## AuTeI (P2_1/c): finding the biaxial strain in the (010) plane that gives the wanted band gap

At what biaxial strain in the (010) plane does the band gap of AuTeI (P2_1/c) come to 0.62 eV within 0.03 eV? I determined this with PBE+D3(BJ) calculations in VASP. The available runs cover -3, -1.5, 0, +1.5 and +3 % and nothing in between.

At -3 % the result is 0.56 eV. My first run used a setting at one end of the available range, and the value came out too low. That left only the settings on one side. I ran -1.5 % next, and it gave 0.70 eV. No available setting hits the target of 0.62 eV within the tolerance. It lies between the results of -3 % and -1.5 %, which are next to each other. Of these two, -3 % comes closest, giving 0.56 eV. By a straight line between them, the target would be reached at about -2.4 %.